We look for a crystal with a minimum direct gap of 0.889 eV, allowing 0.100 eV. There are 11 candidates, all crystals of three elements. The calculations use LDA in Quantum ESPRESSO 7.5, one candidate at a time. The crystal structures were relaxed beforehand with a different method, PBEsol.

The candidates and their known mean atomic mass are listed here.

```
candidate     structure  mean atomic mass (u)
TiSi3C4           P-4m2                 22.52
ZrGeO4           I4_1/a                 37.98
HfSiO4            P-4m2                 45.10
HfSn3O8           I-42m                 55.22
Al2AsP              R3m                 39.96
GaInP2            P-4m2                 61.62
Al2BN3             P3m1                 17.80
Sn4Se3S5             Cm                 72.67
SrCdF4           P4/mmm                 46.00
VFeSb      half-Heusler                 76.18
Al2InAs3           Imm2                 65.59
```

The rule for crystals of three elements is simple. A higher mean atomic mass mostly comes with a smaller minimum direct gap. So mean atomic mass guides the search.

Start with HfSn3O8. The result is 1.887 eV. That is too high. So a crystal with a higher mean atomic mass is next: Sn4Se3S5, with 72.67 u. It gives 0.340 eV. Draw a straight line through the last two results. It meets the target at a mean atomic mass of about 66.48 u. So we try Al2InAs3, whose mean atomic mass is 65.59 u. It gives 0.872 eV. This is the crystal we were looking for.